### Finding the biaxial strain in the (0001) plane at which YB2 (P6/mmm) reaches a target in-plane stress

Calculations at the PET-MAD-S 1.6 level in UPET were used to locate the biaxial strain in the (0001) plane at which YB2 (P6/mmm) attains an in-plane stress of −3.89 GPa, to within 0.70 GPa. Runs can be carried out only at -2, -1, +1 and +2 %, with no intermediate settings.

We began at −2 %, which yields −7.07 GPa. With the current value too low, the choice of the next setting follows from the fact that more stretching needs more tensile stress. Accordingly, +1 % is calculated next and yields 3.37 GPa. According to a linear estimate from the last two runs, the target is reached at about −1.1 %. At −1 %, the closest available setting, we find −3.48 GPa. The value is within the tolerance, which ends the search.